Task: find the biaxial strain in the (10-10) plane that brings the in-plane stress of ZnCO3 (R-3c) to -2.7 GPa. The result may deviate by 0.6 GPa. We compute with PBE in GPAW. We can run the calculation at -3, -1.5, +1.5 and +3 %, and at no other setting.

First run: at -3 %, the value is -6.4 GPa. The value so far is too low. We know that more stretching needs more tensile stress. The next setting is therefore -1.5 %. It gives -3.0 GPa. This matches the target of -2.7 GPa within the tolerance. The search ends after two runs.